Finding the share of Ti replaced by Si that gives TiO2 (P4_2/mnm) the wanted volume per atom

The question was at which share of Ti replaced by Si the volume per atom of TiO2 (P4_2/mnm) comes to 10.058 Å³, within 0.100 Å³. I answered it by calculations with PBE in CP2K. Please keep in mind that the runs are restricted to 0, 25, 50, 75 and 100 %.

The calculation at 75 %, the first of the series, gave 8.728 Å³. This value is too low. As one run does not show which way to go, I tried 50 % next, which gave 9.351 Å³. The last two runs, joined by a straight line, suggest about 22 %. At 25 %, the nearest setting available, the result was 9.990 Å³. As this is within the tolerance, no further runs were needed. The search took three runs in total.

All runs referred to so far appear in the table below, in the sequence in which they were performed.

```
share replaced (%)  volume per atom (Å³)
75                                 8.728
50                                 9.351
25                                 9.990
```